**Progress on matching a set effective electron mass among crystals of two elements**

Using PBEsol+D3 in SIESTA, we searched among 11 crystals of two elements for one whose effective electron mass is 0.128 mₑ, allowing a deviation of 0.010 mₑ, and calculated the candidates one by one.

The band gap of each candidate is known from earlier calculations and is listed in the table below.

```
candidate             band gap (eV)
NaBr (rock salt)              4.306
Li3Sb (Fm-3m)                 0.708
NaI (rock salt)               3.945
AlN (wurtzite)                4.324
Na2Te (antifluorite)          2.210
NaH (rock salt)               3.696
CdS (zinc blende)             1.261
KF (rock salt)                6.219
AlAs (wurtzite)               1.720
CO2 (C2/c)                    6.707
MgS (P6_3mc)                  3.457
```

Earlier results for crystals of two elements show that those with a larger band gap mostly also have a larger effective electron mass, and this was used to guide the choice of candidates.

1. Our starting point was MgS, for which the calculation gave 0.250 mₑ.
2. That was higher than wanted, so the search continued with Na2Te, which has a smaller band gap at 2.210 eV. Its result was 0.217 mₑ.
3. The result was too high. We therefore chose a candidate with a smaller band gap, CdS with 1.261 eV, and obtained 0.125 mₑ.

With this result the sought crystal had been found, and no further candidates were examined.